Setting the band gap of Si3Ge5 (P3m1) by varying the biaxial strain in the (0001) plane

The task is to find the biaxial strain in the (0001) plane at which Si3Ge5 (P3m1) has a band gap of 0.167 eV, to within 0.009 eV. Each run uses LDA in GPAW 26.7.0. Runs can only be done at 0, +0.5, +1 and +1.5 %. Nothing in between is available.

We start at 0 % and obtain 0.341 eV. With the first run at an extreme setting giving too high a value, there was only one way to go, and +1 % was run next, giving 0.244 eV.

A straight line through the two latest runs crosses the target at about +1.79 %. The run at +1.5 %, nearest to this, gives 0.163 eV. The target of 0.167 eV is met within the tolerance, and the search finishes after three runs.